### Finding the thickness of a film with (010) faces that gives SrCl2 (Pnnm) the right band gap

To settle which thickness of a film with (010) faces yields a band gap of 5.89 eV for SrCl2 (Pnnm), within 0.01 eV, a series of r2SCAN+D3(BJ) calculations was run in VASP. The structures themselves were not optimized in this step but had already been relaxed with PBEsol. Runs are available at 6.6, 10, 13.3 and 16.6 Å and at no other settings.

Starting at 13.3 Å, the calculation returns 5.78 eV. The result lies below the target. To find out which way to go, a second run is made at 16.6 Å, and it gives 5.76 eV.

The last step went the wrong way, so the next run is made on the other side, at 6.6 Å. It gives 5.89 eV. The result sits close enough to the target to count as a hit, and the search finishes after three runs.